# Protocol: the volume per atom needed for a target pressure of Na (diamond)

The question is at which volume per atom the pressure of Na (diamond) reaches 1.4 GPa, within 0.1 GPa. I answer it with PBE calculations in the unnamed code. The protocol allows runs at 40.64, 42.2, 47.725, 49.893 and 52.062 Å³ and at no other settings.

Run 1 is at 49.893 Å³. It gives 0.3 GPa.
The result so far is too low. Since a smaller volume means a higher pressure, I move to 42.2 Å³, which gives 1.0 GPa.
The linear estimate from the last two runs is about 37.8 Å³. The closest setting is 40.64 Å³. It gives 1.4 GPa.
That meets the target of 1.4 GPa within the tolerance, and the search ends after three runs.